Search over biaxial strain in the (010) plane for a target strain normal to the plane of Ge4Sn3Te7 (C2/m)

Calculations with r2SCAN in VASP were used to find at which biaxial strain in the (010) plane the strain normal to the plane of Ge4Sn3Te7 (C2/m) came to -0.8 %, within 0.1 %. The settings open to the runs were limited to -3, -1.5, +1.5 and +3 %.

The first calculation was done at +3 % and gave -1.3 %.

The last value was too low. The next setting, +1.5 %, was taken from the side indicated by the fact that a crystal that is stretched in a plane usually gets thinner across it, and the run gave -0.7 %.

Since this lay within the tolerance, the search was complete.